Calculations with HSE06@PBE, performed with GPAW, are used to establish at which thickness of a film with (100) faces the minimum direct gap of MgSiO3 (C2/m) comes to 4.955 eV within 0.006 eV. Relaxation of the crystal structures had been carried out with PBE before the present calculations were made. The settings open to calculation are restricted to 5.2, 10.4, 15.6 and 20.8 Å.

A value of 4.971 eV results from the first run, at 20.8 Å.

The first run was made at the outermost setting available, and the value it gave lies above the target. Only settings on one side therefore remain, and the next run is made at 15.6 Å, which gives 4.955 eV. The deviation from the target of 4.955 eV is within the tolerance, so the search stops here, after two runs in all.